Target: a density of 4.55 g/cm³, within 0.20 g/cm³, among 14 crystals of space group P6_3mc. Each candidate is calculated in turn with PBEsol in GPAW 26.7.0.

Known values of mean atomic mass for all candidates are given in the following table.

| candidate | mean atomic mass (u) |
|---|---|
| CrRuCN | 45 |
| TaSiC2 | 58 |
| TiC | 30 |
| LiZnSb | 65 |
| GePb3C2 | 120 |
| CsHgBr3 | 115 |
| MgZn2O3 | 34 |
| CaGe2 | 62 |
| ZnSe | 72 |
| LiAlPI | 48 |
| TaC | 96 |
| NaSnN | 52 |
| Si2GeC | 35 |
| TiNbAlC | 45 |

Earlier results for crystals of space group P6_3mc show that those with a higher mean atomic mass mostly have a higher density. This guides the choice of candidates.

1. TaSiC2 was calculated first and gives 7.93 g/cm³.
2. Next, TiC, picked for its lower mean atomic mass of 30 u because the last value was too high. It returns 4.31 g/cm³.
3. Drawing a straight line through the last two points places the target near a mean atomic mass of 32 u. MgZn2O3 (34 u) is nearest among those left and gives 4.75 g/cm³.

That matches the target of 4.55 g/cm³, and the search ends after three runs.